### Which strain along [0001] under uniaxial stress gives Sn2PbC3 (P3m1) the wanted mean nearest-neighbour distance

The aim is to find the strain along [0001] under uniaxial stress at which the mean nearest-neighbour distance of Sn2PbC3 (P3m1) comes to 2.2047 Å, within 0.0020 Å, using PBE+D3 calculations in CP2K. Calculations can be carried out only at the following settings: -3, -2, -1 and 0 %.

The first run, at 0 %, gives 2.2092 Å.
It is known that stretching a crystal usually moves its atoms apart. With the current value too high, the search moves to -1 %, and the run returns 2.1997 Å.
The search ends without a match. Settings -1 % and 0 % are neighbours, and their results bracket the target of 2.2047 Å, yet both fall outside the tolerance. Of the two, 0 % comes closest at 2.2092 Å. Linear interpolation places the target at about -0.5 %.